Finding the biaxial strain in the (0001) plane at which CoO (R-3m) reaches a target in-plane stress

The in-plane stress of CoO (R-3m) is to be brought to 1.127 GPa, within 0.200 GPa. The required biaxial strain in the (0001) plane is found by runs with PBEsol, done in SIESTA. Available settings: -1, -0.5, +0.5 and +1 %. No other settings can be run.

A first run at +1 % gives 1.814 GPa.

+0.5 % is chosen next. The reason is that the current value is too high and more stretching needs more tensile stress. The run at +0.5 % gives 1.040 GPa.

This is within the tolerance, and the search ends.